Target: a mean nearest-neighbour distance of 2.179 Å ± 0.020 Å. Candidates: 10 crystals of space group I-4m2. Method: PET-MAD-S 1.6, UPET, one candidate per run. Below is the known mean atomic mass of every candidate.

| candidate | mean atomic mass (u) |
|---|---|
| Al2Ga2B3As7 | 53.59 |
| MgCd4Se5 | 86.88 |
| ZrHfO4 | 55.62 |
| Ga3AsP2 | 57.67 |
| Zn3Te2Se | 88.39 |
| TiAlAgRu | 70.95 |
| Mg2Zn2HgSe5 | 77.48 |
| AlB2PN2 | 17.93 |
| LuAgSO | 82.72 |
| GeBiSbSe4 | 102.75 |

Among crystals of space group I-4m2, earlier calculations indicate that a higher mean atomic mass usually goes with a larger mean nearest-neighbour distance, and the search is guided accordingly. The search starts with LuAgSO, which gives 2.435 Å. The result exceeds the target. The next candidate therefore has a lower mean atomic mass: Ga3AsP2 (57.67 u), which gives 2.382 Å. Since the value lies above the target, Al2Ga2B3As7 is chosen for its lower mean atomic mass of 53.59 u. Its result is 2.254 Å. This is too high, so a crystal with a lower mean atomic mass is taken next: AlB2PN2, with 17.93 u. It gives 1.776 Å. No crystal was found to meet the target of 2.179 Å. According to the rule governing the search and the values obtained so far, the required mean atomic mass lies between 17.93 u and 53.59 u, and none of the untried candidates lies within that span. Closest recorded value: 2.254 Å, for Al2Ga2B3As7.